On the share of N replaced by C required for a prescribed distance to the site's neighbours of AlN (wurtzite)

The aim is to identify the share of N replaced by C for which AlN (wurtzite) exhibits a distance to the site's neighbours of 1.938 Å within 0.005 Å. The calculations employ PET-OMat-S+D3(BJ) as implemented in UPET 0.3.1. The set of settings at which runs were possible comprises 0, 5.56, 12.5 and 25 % and no others.

The first run, at 25 %, gives 1.992 Å. A result that is too high at the outermost setting leaves only one direction open. The subsequent run therefore used 12.5 %, for which the value was 1.939 Å. With this result inside the tolerance, the search is complete after two runs in total.